The aim of this search is to find the share of Si replaced by Ge at which the mean nearest-neighbour distance of Si2Sn (C2/m) reaches 2.5161 Å, within 0.0050 Å. Each run is a PET-OMAD-S calculation in UPET. The set of settings for which runs can be carried out is fixed to 0, 25, 50, 75 and 100 %.

The search starts at 75 %, where the result is 2.4898 Å.
This is below the target, and a single run does not show which way to move, so a second run is made at 100 %. It gives 2.5189 Å.
With this result inside the tolerance, the workflow stops, having used two runs in total.
From an interpolation between the calculated runs, the value of exactly 2.5161 Å corresponds to about 97.6 %.